The question is at which pressure the density of Cu5W (P6_322) reaches 11.595 g/cm³, within 0.030 g/cm³. Calculations with WC in SIESTA are used to answer it. No settings other than 0, 3, 6, 9 and 12 GPa could be computed in this series.

Starting at 0 GPa, the calculation yielded 11.427 g/cm³.

Since the value so far is too low and pressure raises the density, the search continued with 6 GPa. This run gave 11.769 g/cm³.

According to a linear estimate based on the last two runs, the target lies at about 2.9 GPa. The nearest possible setting is 3 GPa, and it gave 11.601 g/cm³.

The result agrees with the target of 11.595 g/cm³ within the tolerance, so no further runs are needed. The search took three runs.

For reference, all runs are collected in the following table in chronological order.

```
pressure (GPa)  density (g/cm³)
0                        11.427
6                        11.769
3                        11.601
```